**Search over strain along [100] under uniaxial stress for a target density of Ti7NbN8 (C2/m)**

The aim was to find the strain along [100] under uniaxial stress at which the density of Ti7NbN8 (C2/m) reached 5.984 g/cm³, within 0.004 g/cm³. Each run was a PET-OMAD-S calculation in UPET. Runs were possible only at -2, -1, 0, +1 and +2 %.

The first run, at 0 %, gave 5.940 g/cm³. The last value was too low. The next setting, -1 %, was taken from the side indicated by the fact that stretching a crystal usually lowers its density, and the run gave 5.962 g/cm³. A straight line through the last two runs reached the target at about -2.0 %. The nearest available setting was -2 %, which gave 5.984 g/cm³. That value was close enough to 5.984 g/cm³, and the search stopped there, having taken three runs.